Search log for HfPtTe2Se2 (P2/m): which pressure gives a lattice parameter c of 6.55 Å, with a tolerance of 0.01 Å? Each point is an r2SCAN+D3(BJ) calculation in VASP. We can run at 0, 1, 2 and 4 GPa, with nothing in between.

A first run is made at 1 GPa and gives 6.72 Å.

With the value too high and the fact that pressure usually shortens the lattice parameters, 4 GPa is the next setting to run. It yields 6.55 Å.

That is within tolerance, so the search stops here.